### Selecting a crystal by band gap among crystals that contain sodium

Here, 8 crystals that contain sodium are candidates, and the task is to find one whose band gap is 4.43 eV, within 0.20 eV. Band gap is calculated for each in turn with WC in FLEUR MaX-R8.1. The crystal structures had been relaxed with PBE before these calculations.

Known values of mean atomic mass for all candidates are as follows.

```
candidate              mean atomic mass (u)
Na2S (P6_3/mmc)                          26
NaInCuS3 (Imm2)                          50
NaYO2 (I4_1/amd)                         36
NaLaZrTiO6 (P2/m)                        40
NaLuO2 (I4_1/amd)                        57
NaLiSe (half-Heusler)                    36
NaLi7O4 (P-43m)                          11
KNaPbPN (Pmm2)                           63
```

The choice is guided by earlier results for crystals that contain sodium: those with a higher mean atomic mass mostly have a smaller band gap. For the first candidate, KNaPbPN, the result is 0.00 eV. Na2S follows, as its mean atomic mass of 26 u is lower and the last result was too low. The result is 1.64 eV. Since the result is too low, NaLi7O4 is chosen for its lower mean atomic mass (11 u). It gives 4.33 eV. That value lies within the tolerance, and the search among crystals ends here after three runs.